To find the biaxial strain in the (001) plane at which Ga3As2N (I-4m2) has a volume per atom of 18.838 Å³ within 0.020 Å³, runs at several settings are calculated with PET-OMat-S+D3(BJ) in UPET 0.3.1. Calculations are available only at -0.8, 0, +0.8 and +1.6 %.

At 0 %, the first calculation gives 18.524 Å³. So far the value is too low. It is known that stretching a crystal usually gives it more volume, and this points to +0.8 % as the next setting. The calculation there gives 18.678 Å³.

Drawing a straight line through the last two results puts the target near +1.63 %. The run is made at +1.6 %, the nearest available setting, and gives 18.833 Å³. This meets the target of 18.838 Å³ within the tolerance, which ends the search.